# Finding the thickness of a film with (010) faces that gives ZnCd3Se4 (Cm) a chosen electron affinity

We want to know at which thickness of a film with (010) faces the electron affinity of ZnCd3Se4 (Cm) comes to 4.0 eV, allowing a deviation of 0.1 eV. Calculations with PBEsol in Quantum ESPRESSO 7.5 give the answer. You may choose only among 4.2, 6.3, 8.4 and 10.5 Å, since no other settings can be run.

We start at 8.4 Å. This gives 4.2 eV. The result lies too high. One point alone does not show the trend, so we add a run at 4.2 Å, which yields 3.7 eV. Since the results at 4.2 Å and 8.4 Å lie on either side of the target, we try 6.3 Å, which lies between them. This gives 4.0 eV. This is within the tolerance, so the search ends after three runs.